## Search for a target degree of spin polarisation near the Fermi level among crystals of four elements

For 8 crystals of four elements, the question is which one reaches a degree of spin polarisation near the Fermi level of 43 % within 1 %. One candidate after another is calculated with LDA, using GPAW 26.7.0.

For each candidate, the mean nearest-neighbour distance is known from earlier calculations and is given here.

| candidate | mean nearest-neighbour distance (Å) |
|---|---|
| Ba2TaFeO6 (P4/mmm) | 2.113 |
| TaMnAlPt (F-43m) | 2.629 |
| NbCoNiIr (Pmmm) | 2.576 |
| Mn2Co4GeSb (R-3m) | 2.415 |
| NbVTeS3 (P3m1) | 2.430 |
| NaTiSeS (Pmm2) | 2.425 |
| TaNbCrC3 (P3m1) | 2.123 |
| MnCoRhGe (F-43m) | 2.512 |

Among crystals of four elements, a larger mean nearest-neighbour distance has mostly gone with a lower degree of spin polarisation near the Fermi level in earlier results. The choice of candidate follows this. The search starts with TaNbCrC3, whose degree of spin polarisation near the Fermi level is found to be 38 %. A smaller mean nearest-neighbour distance is needed after this low result, and Ba2TaFeO6, at 2.113 Å, is calculated next, giving 42 %. In total two runs were needed to find the crystal that was looked for.